# Choosing the strain along [010] under uniaxial stress that gives MgSnO2 (P2_1/m) a wanted uniaxial stress

The task is to find the strain along [010] under uniaxial stress that gives MgSnO2 (P2_1/m) a uniaxial stress of -0.627 GPa. The result may differ from the target by 0.060 GPa. Each run uses revPBE+D3(BJ) in VASP. Runs can be carried out at -1, -0.5, +0.5 and +1 % and at no other settings.

The first setting tried is +1 %. The calculation gives 0.538 GPa. The last value was too high. It is known that more stretching needs more tensile stress. We therefore try -0.5 %. With this setting the result is -0.299 GPa.

By a linear estimate, the target lies at about -1.09 %. We take the nearest available setting, -1 %. The result is -0.621 GPa. The result falls inside the tolerance. The search is complete.